# Biaxial strain in its plane needed to reach a target minimum direct gap in MoO3 (single layer)

For MoO3 (single layer), the question is which biaxial strain in its plane gives a minimum direct gap of 4.24 eV, within 0.02 eV. Calculations with GLLB-SC, run in GPAW, are used to answer it. The crystal structures were relaxed beforehand with PBEsol, a different method from the one used for the values here. For this question, results exist at 0, +0.75, +1.5 and +2.25 % only.

The search starts at +1.5 %, and the value there is 4.37 eV. That lies too high. To learn which way the value moves, a second run is made at +2.25 %. It gives 4.51 eV.

The last two results, joined by a straight line, reach the target at about +0.80 %. Taking the nearest available setting, +0.75 %, gives 4.23 eV. This meets the target within the tolerance, and the search stops after three runs.